Which of these 8 crystals of two elements has a c-axis phonon-limited hole mobility at 300 K of 101 cm²/(V s), within 9 cm²/(V s)? We calculate the c-axis phonon-limited hole mobility at 300 K for one candidate at a time, using r2SCAN in VASP. Mobilities combine HSE06 bands (VASP) with GGA electron–phonon couplings (Quantum ESPRESSO).

Each candidate's band gap is known from earlier calculations, as shown in this table:

```
candidate  structure  band gap (eV)
Si7Ge          P-4m2          0.733
AlAs        P4_2/mnm          1.784
MgSe       NiAs type          3.105
ZnS         wurtzite          2.795
YN          P6_3/mmc          1.121
AlN         P4_2/mnm          4.528
AlN         wurtzite          4.936
AlP         P4_2/mnm          2.161
```

Earlier results for crystals of two elements show that those with a larger band gap mostly have a lower c-axis phonon-limited hole mobility at 300 K. We use this to guide our choice.

The first candidate is YN, which gives 251 cm²/(V s). The value is above the target. We move to a larger band gap and pick AlAs, with 1.784 eV, which gives 95 cm²/(V s). So this is the crystal we were looking for, and the search stops here after two runs.